This section describes how I searched for the share of O replaced by S at which the density of BPO4 (I-4) equals 2.41 g/cm³ within 0.01 g/cm³, with calculations at the MACE-MPA-0 level in MACE. Only 0, 25, 50, 75 and 100 % can be used as settings.

I started at 50 %, which gives 2.46 g/cm³. The first result exceeds the target. To find out which way to go, I made a second run at 25 % and obtained 2.53 g/cm³. A linear estimate from the last two points gives about 68 %, so I chose the nearest available setting, 75 %. This yields 2.43 g/cm³. The change was in the right direction but too small. Going further, to 100 %, gives 2.41 g/cm³. The value is within the tolerance, so the search was complete after four runs.